Find the pressure at which NiPtSi (half-Heusler) has a maximum zone-centre phonon frequency without LO shift of 270.67 cm⁻¹, within 4.00 cm⁻¹. The runs use MACE-MPA-0 in MACE. The available settings are limited to 0, 2.5, 5 and 10 GPa.

Run 1, at 10 GPa, gives 282.72 cm⁻¹.

An end setting was used first and its value is too high. Only one side is left to search, and 2.5 GPa comes next, with 251.88 cm⁻¹.

A straight line through the last two runs reaches the target at about 7.1 GPa. The nearest available setting is 5 GPa, which gives 262.55 cm⁻¹.

Between 5 GPa and 10 GPa the result passes 270.67 cm⁻¹, but no available setting lies within the tolerance. Best: 5 GPa, giving 262.55 cm⁻¹. A straight line through the two results gives about 7.0 GPa for 270.67 cm⁻¹.